Which share of Cd replaced by In brings the lattice parameter c of LiCd (R-3m) to 14.32 Å within 0.01 Å? Runs with PET-OMAD-S in UPET answer this. The search is limited to 0, 6.25, 12.5 and 25 %. Runs at other settings are not possible.

First run: 12.5 %, giving 14.28 Å. The value is too low, but the direction is not yet known. A second run at 6.25 % gives 14.32 Å. That is close enough to 14.32 Å. The search stops after two runs.